This search looks for the thickness of a film with (11-20) faces that gives Mg2AsI (R3m) a band gap of 1.37 eV, allowing 0.01 eV. All runs are done in GPAW with PBEsol. Runs are possible only at the following settings: 4.4, 6.6, 8.8 and 11 Å.

Starting point: 8.8 Å, with a result of 1.35 eV.

The result falls short of the target, and one run gives no direction. The second run, at 6.6 Å, yields 1.37 eV. The value is within the tolerance. The search ends.